For GaInP2 (P-4m2), which strain along [001] under uniaxial stress gives a transverse strain of 0.33 %? Within 0.03 % is close enough. Calculations with rVV10 in VASP will tell. The available settings are -1, -0.5, +0.5 and +1 %. No others can be run.

At -0.5 %, the starting point, the value is 0.17 %.

So far the value is too low. Since a crystal that is stretched in one direction usually shrinks across it, the search moves to -1 %. The result is 0.34 %.

That lies within the tolerance. The search is complete after two runs.